Problem: at which pressure does the lattice parameter a of CaNiO2 (P4/mmm) reach 3.69 Å, to within 0.01 Å? This is answered by calculations with r2SCAN in VASP 6.6.1. The runs are restricted to 0, 4, 8 and 12 GPa, and no other settings are available.

Run 1 at 0 GPa: 3.76 Å. So far the result is too high, and pressure usually shortens the lattice parameters. This points to 8 GPa, where we obtain 3.71 Å. A straight line through the last two runs reaches the target at about 11.2 GPa. The nearest available setting is 12 GPa, which gives 3.69 Å. This falls within the tolerance, which ends the search.